The aim is to find which of 12 crystals that contain phosphorus has an estimated Vickers hardness of 5.0 GPa within 0.1 GPa. Calculations with MACE-MPA-0 in MACE treat the candidates one after the other.

Earlier calculations give the following values of formation energy for the candidates.

```
candidate           formation energy (eV/atom)
Al8Sb3As3P2 (P3m1)                       −0.35
Al2PN (P3m1)                             −0.80
Ga3In2P5 (R3m)                           −0.32
AlGa3Sb2P2 (Amm2)                        −0.27
Al2Ga6As7P (Cm)                          −0.40
Ga6In2SbAsP6 (P1)                        −0.33
GaIn3P4 (Pmm2)                           −0.27
Ga4Sb2AsP (Pm)                           −0.25
InP (wurtzite)                           −0.23
Al5SbP4 (I-4)                            −0.51
Ga5AsP4 (Imm2)                           −0.42
AlGa3In2As5P (Cm)                        −0.33
```

The choice of candidates follows a trend seen in earlier results for crystals that contain phosphorus. In these, a higher formation energy usually comes with a lower estimated Vickers hardness.

1. Our first calculation, for Al5SbP4, gives 6.4 GPa.
2. The value exceeds the target. We therefore choose Ga3In2P5, whose formation energy is higher at −0.32 eV/atom, and obtain 5.3 GPa.
3. The result lies above the target, which points to AlGa3Sb2P2 with its higher formation energy of −0.27 eV/atom. It yields 4.9 GPa.

This crystal fulfils the criterion, which concludes the search.